Which strain along [001] under uniaxial stress brings the density of Ga3Ni5 (Cmmm) to 9.078 g/cm³, within 0.005 g/cm³? PBEsol calculations in VASP give the answer. Calculations can be done at -2, -1, 0, +1 and +2 % and at no other settings.

The search starts at +1 %, which gives 9.104 g/cm³. The value so far is too high. Since stretching a crystal usually lowers its density, the next run uses +2 %, which gives 9.077 g/cm³. The target, 9.078 g/cm³, is reached within tolerance, so the search ends here after two runs.